Our goal is a mean nearest-neighbour distance of 2.672 Å, within 0.020 Å, among 11 crystals of three elements. We compute the mean nearest-neighbour distance of one candidate after another with PBEsol in the unnamed code. The mean atomic mass is known for all candidates. The table collects it.

```
candidate,structure,mean atomic mass (u)
Nb2SeS,Pmm2,74.21
BaHgS2,R-3m,100.51
Ni3Au3Sn2,Pm,125.55
NiMoO4,Cmcm,36.44
Pd3PtSi4,Amm2,78.34
InAlN2,P-3m1,42.45
TaCuW2,P4mm,153.04
Nb2AsC,P6_3/mmc,68.19
TaSiC2,P-6m2,58.26
ZrCrN2,P4/mmm,42.81
Zn6Te5Se,P-4m2,92.44
```

Among crystals of three elements, a higher mean atomic mass mostly goes with a larger mean nearest-neighbour distance, according to earlier results. This guides our next pick.

For NiMoO4, our first candidate, the mean nearest-neighbour distance is 1.805 Å.

The result falls short, so we pick TaCuW2, whose mean atomic mass is higher at 153.04 u. We obtain 2.683 Å.

With this crystal the search is complete after two runs, since it is the one we are looking for.